## Which of the films that contain aluminium has the wanted band gap

There are 9 films that contain aluminium to choose from. We want one whose band gap is 1.692 eV, to within 0.070 eV. The band gap is calculated for each candidate in turn, with VASP at the PBEsol level.

We already have mean nearest-neighbour distances for all candidates from earlier calculations. They are listed below.

| candidate | crystal structure | film | mean nearest-neighbour distance (Å) |
|---|---|---|---|
| Sc4Al2Ga3N9(10-10) | – | 8 Å, Al at the surface | 1.9595 |
| Al2PN(11-20) | R3m | 10.3 Å | 1.9879 |
| Al2CoIr(110) | Heusler | 4.1 Å | 2.5160 |
| AlB3N4(11-20) | P3m1 | 5.4 Å | 1.4716 |
| Al2Pt(111) | antifluorite | 10.2 Å | 2.5164 |
| Al3AsP2(010) | Imm2 | 17.6 Å | 2.3677 |
| Al2GaCo2(11-20) | P3m1 | 4.0 Å | 2.3895 |
| Sc4AlInN6(010) | C2/m | 4.7 Å | 2.1248 |
| AlAs(11-20) | NiAs type | 9.4 Å | 2.5376 |

In earlier results for films that contain aluminium, candidates whose mean nearest-neighbour distance is larger mostly have a band gap that is smaller. We rely on this when choosing. For Sc4AlInN6(010), the first candidate, we get 0.000 eV. Too low. We move to a smaller mean nearest-neighbour distance and try AlB3N4(11-20) (1.4716 Å). The result is 2.462 eV. Too high. We move to a larger mean nearest-neighbour distance and try Sc4Al2Ga3N9(10-10) (1.9595 Å). The result is 0.647 eV. Result: no match found. The search rule and the data so far put the mean nearest-neighbour distance of the wanted crystal between 1.4716 Å and 1.9595 Å. Every remaining candidate falls outside that range. Closest result: AlB3N4(11-20), 2.462 eV.